The thickness of a film with (100) faces at which the surface energy of TaMoO4 (Cmmm) reaches 1.062 J/m², within 0.010 J/m², is sought by calculations with PBEsol in the unnamed plane-wave code. Calculations are available for 3.5, 6.9, 10.4 and 13.9 Å only.

Starting at 6.9 Å, a value of 1.095 J/m² is obtained.

The value exceeds the target, but the direction of change cannot be told from a single run. A further run at 3.5 Å gives 1.230 J/m².

The last step went the wrong way, so 10.4 Å, on the other side, is tried next. It gives 1.066 J/m².

The target is thus met within the tolerance after three runs.

The complete sequence of runs is given in the table below.

```
thickness (Å)  surface energy (J/m²)
6.9                            1.095
3.5                            1.230
10.4                           1.066
```